We're searching for the share of Br replaced by Cl that gives AgBr (zinc blende) a mean nearest-neighbour distance of 2.625 Å, plus or minus 0.006 Å, by running r2SCAN in the unnamed code at several settings. We can only run the calculation at a fixed set of settings, namely 0, 25, 50, 75 and 100 %.

The first run, at 75 %, gives 2.608 Å. We're below the target, and from one run we can't see which way to go. The next run, at 50 %, gives 2.623 Å. Since this is within the tolerance of the target value, there is no need for another run.